Here's the question. We have 13 crystals that contain gallium. Which one has a Debye temperature of 263.3 K, within 20.0 K? We calculate the Debye temperature with PET-MAD-S 1.6 in UPET 0.3.1, one candidate at a time. We already know the mean nearest-neighbour distance of each candidate from earlier calculations. Here they are.

| candidate | mean nearest-neighbour distance (Å) |
|---|---|
| ZnGaAgSe3 (Cm) | 2.445 |
| AlGa3F12 (Im-3m) | 1.841 |
| Th3AlGa2Rh3 (Amm2) | 2.783 |
| AlGa3TlP5 (R3m) | 2.383 |
| Al3Ga2BN6 (P31m) | 1.773 |
| Y6AlGaC2 (Fm-3m) | 2.634 |
| YAl3Ga2N6 (Cm) | 1.917 |
| GaPt3 (Cu3Au type) | 2.764 |
| Y2Sc5GaN8 (P4/mmm) | 2.219 |
| GaIn2Sb3 (P3m1) | 2.743 |
| Sc2AlGa3N6 (P3m1) | 2.121 |
| Al3Ga3Sb5P (P3m1) | 2.585 |
| La3GaIn2Pt3 (Amm2) | 2.876 |

For crystals that contain gallium, a larger mean nearest-neighbour distance mostly goes with a lower Debye temperature. That is what earlier results show. So it guides our choice. Start with Y2Sc5GaN8. It comes out at 745.8 K. Above target. Next is La3GaIn2Pt3, whose mean nearest-neighbour distance is larger, at 2.876 Å. We get 215.5 K. From the last two points, a straight line gives a mean nearest-neighbour distance of roughly 2.817 Å. Th3AlGa2Rh3 is closest among the rest, at 2.783 Å. We get 234.9 K. A linear estimate from the last two results says: mean nearest-neighbour distance near 2.647 Å. The nearest candidate left is Y6AlGaC2, with 2.634 Å. Result: 430.0 K. The straight line through the last two results hits the target near 2.761 Å in mean nearest-neighbour distance. Of the crystals left, GaPt3 is nearest, with 2.764 Å. It comes out at 262.3 K. So this is the crystal we were looking for.